### Matching a set value of density of states near the Fermi level in a screen of films with (101) faces that contain nickel

The aim was to identify, among 10 films with (101) faces that contain nickel, a crystal whose density of states near the Fermi level equals 1.19 states/eV per atom to within 0.03 states/eV per atom. Calculations at the PBE level were run with VASP for one candidate at a time.

The mean nearest-neighbour distance of each candidate is known from earlier calculations and is listed below.

```json
[
  {"candidate": "Ni2B(101)", "crystal structure": "I4/mcm", "film": "8.1 Å", "mean nearest-neighbour distance (Å)": 2.0470},
  {"candidate": "SrNi2As2(101)", "crystal structure": "I4/mmm", "film": "11.6 Å", "mean nearest-neighbour distance (Å)": 2.4903},
  {"candidate": "Ta2Ni(101)", "crystal structure": "I4/mcm", "film": "7.7 Å", "mean nearest-neighbour distance (Å)": 2.5353},
  {"candidate": "Ni2Pd(101)", "crystal structure": "I4/mmm", "film": "12.9 Å", "mean nearest-neighbour distance (Å)": 2.4722},
  {"candidate": "NiAgRu2(101)", "crystal structure": "–", "film": "8 Å, Ag at the surface", "mean nearest-neighbour distance (Å)": 2.5527},
  {"candidate": "CoNiSi4(101)", "crystal structure": "P4/mmm", "film": "12.4 Å", "mean nearest-neighbour distance (Å)": 2.3049},
  {"candidate": "FeNi2Ru(101)", "crystal structure": "–", "film": "8 Å, Ru at the surface", "mean nearest-neighbour distance (Å)": 2.5076},
  {"candidate": "MnFeNi2(101)", "crystal structure": "–", "film": "8 Å, Mn at the surface", "mean nearest-neighbour distance (Å)": 2.4783},
  {"candidate": "Zr2Ni(101)", "crystal structure": "I4/mcm", "film": "10.2 Å", "mean nearest-neighbour distance (Å)": 2.6414},
  {"candidate": "La2InNi2(101)", "crystal structure": "P4/mbm", "film": "3.5 Å", "mean nearest-neighbour distance (Å)": 2.6325}
]
```

In earlier results for films with (101) faces that contain nickel, candidates with a larger mean nearest-neighbour distance mostly showed a higher density of states near the Fermi level as well. The search is directed accordingly. The first candidate was Ni2B(101), for which a density of states near the Fermi level of 0.63 states/eV per atom was obtained. A result below the target was obtained, so CoNiSi4(101) was selected, having a larger mean nearest-neighbour distance of 2.3049 Å. The calculation gave 0.27 states/eV per atom. The result for CoNiSi4(101) moved away from the target, contrary to the rule of thumb. The mean nearest-neighbour distance is therefore not the only factor, and the search was continued. Since the last result was too low, a candidate with a larger mean nearest-neighbour distance was taken. For Zr2Ni(101) (2.6414 Å), 1.20 states/eV per atom was obtained. This crystal is therefore the one that was sought, and the search is ended.